### Matching a desired band gap within a set of crystals that contain silicon

We wish to identify which of 9 crystals that contain silicon comes within 0.20 eV of a band gap of 5.40 eV. Each candidate is calculated separately in VASP with SCAN. All structures had been relaxed beforehand, using r2SCAN.

The following table lists the known mean atomic mass of each crystal.

| candidate | structure | mean atomic mass (u) |
|---|---|---|
| Sc3Si2N3O4 | I-4m2 | 24.8 |
| Si3GeO8 | P312 | 23.7 |
| Zr3HfSi4S4 | I4mm | 57.7 |
| Si5Ge3 | P3m1 | 44.8 |
| HgSiH2O4 | Pmc2_1 | 36.8 |
| Si3GeO8 | C2 | 23.7 |
| Si8GeC | R3m | 30.9 |
| NbSiC2 | Pm | 36.3 |
| Co3Ni2Si10 | I4/mmm | 38.3 |

To choose among the candidates, we can draw on earlier results for crystals that contain silicon. In these, crystals with a higher mean atomic mass mostly have a smaller band gap.

To begin with, we calculate HgSiH2O4 and find a band gap of 1.06 eV. The result lies below the target. We therefore turn to Si3GeO8 (P312), which has a lower mean atomic mass of 23.7 u, and obtain 5.27 eV. Its value matches the target of 5.40 eV within the tolerance, so this crystal is the one we sought.